A crystal is sought among 15 crystals that contain sulfur whose mean nearest-neighbour distance lies within 0.030 Å of 2.453 Å. The candidates are calculated in turn with PBE, run in VASP 6.6.1. For all candidates the mean atomic mass is known in advance:

```json
[
  {"candidate": "Ni5S8 (C2/m)", "mean atomic mass (u)": 42.3},
  {"candidate": "MgPb2SeS2 (Imm2)", "mean atomic mass (u)": 97.0},
  {"candidate": "MgVSO2 (P4/mmm)", "mean atomic mass (u)": 27.9},
  {"candidate": "ZnCuS2 (Pmc2_1)", "mean atomic mass (u)": 48.3},
  {"candidate": "Al2CdS4 (spinel)", "mean atomic mass (u)": 42.1},
  {"candidate": "Sn2Pb3SeS4 (R3m)", "mean atomic mass (u)": 106.6},
  {"candidate": "Sn2Pb2Te2SeS (Pm)", "mean atomic mass (u)": 127.3},
  {"candidate": "AlGa2InS6 (Cm)", "mean atomic mass (u)": 47.4},
  {"candidate": "NaNbS2 (P6_3/mmc)", "mean atomic mass (u)": 45.0},
  {"candidate": "Nb2GaAsS4 (P-3m1)", "mean atomic mass (u)": 57.3},
  {"candidate": "Cd4SeS3 (Pmm2)", "mean atomic mass (u)": 78.1},
  {"candidate": "Zn4Bi2S (P4/mmm)", "mean atomic mass (u)": 101.6},
  {"candidate": "CaCuSO (Cmcm)", "mean atomic mass (u)": 37.9},
  {"candidate": "EuS (rock salt)", "mean atomic mass (u)": 92.0},
  {"candidate": "ZnSnS3 (R3c)", "mean atomic mass (u)": 56.1}
]
```

Among crystals that contain sulfur, earlier results show a common trend: the higher the mean atomic mass, the larger the mean nearest-neighbour distance, in most cases. This trend directs the search.

First, Sn2Pb3SeS4 is calculated, with a mean nearest-neighbour distance of 2.961 Å. This is too high, so a crystal with a lower mean atomic mass is taken next: ZnSnS3, with 56.1 u. It gives 2.480 Å. Since this value is within the tolerance of the target, the crystal is the one sought, found after two runs.